The transverse strain of HfMoN2 (Pnnm) as a function of strain along [010] under uniaxial stress

Using PBEsol in VASP, we search for the strain along [010] under uniaxial stress that gives HfMoN2 (Pnnm) a transverse strain of 0.29 %, within a tolerance of 0.03 %. Calculations can be done at -1, -0.5, +0.5 and +1 % and at no other settings.

Our first calculation is at +1 %, and it gives -0.26 %.

We are too low at the moment. Recall that a crystal that is stretched in one direction usually shrinks across it. Following that, we try +0.5 % next, which gives -0.13 %.

From a linear estimate, the target should lie near -1.12 %. The closest setting available is -1 %, giving 0.29 %.

That is within the tolerance, so the search ends here after three runs.